# The electron affinity of films that contain sulfur: a search for a given value

Of 10 films that contain sulfur, the aim was to identify one with an electron affinity of 2.85 eV, to within 0.07 eV. The electron affinity was obtained with r2SCAN+D3(BJ) in VASP 6.6.1, candidate by candidate. These calculations were based on structures that had earlier been relaxed with PBEsol. Before the search, the band gap of every candidate was available from earlier work, and these values were tabulated as follows.

| candidate | crystal structure | film | band gap (eV) |
|---|---|---|---|
| Bi2SO2(101) | I4/mmm | 7.3 Å | 2.4 |
| Zn2TeS(11-20) | P3m1 | 4.0 Å | 3.4 |
| Mg2Si2SO5(100) | – | 12 Å, S at the surface | 3.1 |
| BaSeS3(001) | P2_1/m | 6.8 Å | 1.6 |
| Cd2HgSeS2(11-20) | P3m1 | 8.4 Å | 1.6 |
| Be2Cd3TeS4(100) | I-4m2 | 3.9 Å | 1.7 |
| NaBiS2(11-20) | R-3m | 8.0 Å | 2.1 |
| Zn5TeSe2S2(100) | Imm2 | 8.0 Å | 2.0 |
| GaInS2(100) | Pmn2_1 | 7.5 Å | 1.7 |
| Mg3Te2S(11-20) | P-3m1 | 10.0 Å | 1.0 |

Among films that contain sulfur, earlier results had shown that a larger band gap was mostly accompanied by a smaller electron affinity. I used this to choose the next candidate.

For the first candidate, Bi2SO2(101), the calculation gave an electron affinity of 2.65 eV. Since the result was too low, the next candidate was chosen with a smaller band gap. This was NaBiS2(11-20) (2.1 eV), which gave 2.80 eV. This crystal therefore matched the target of 2.85 eV, and the search was complete after two runs.